# Finding the share of Ge replaced by C at which Si4Ge (Cm) attains a chosen lattice parameter b

At what share of Ge replaced by C does Si4Ge (Cm) reach a lattice parameter b of 3.766 Å, within 0.030 Å? I addressed this with a series of SevenNet-l3i5 calculations in SevenNet. Calculations can be carried out only at the following settings: 0, 25, 50, 75 and 100 %.

The first run, at 75 %, gave 3.566 Å. With the result below the target and no direction yet known, I tried 25 % next, which gave 3.834 Å. The target lies between the results at 25 % and 75 %, so I next ran at 50 %, between the two, and obtained 3.757 Å. The result agrees with the target within the tolerance, and the search was complete after three runs. Between the computed settings, 3.766 Å would be reached exactly at approximately 47.1 %.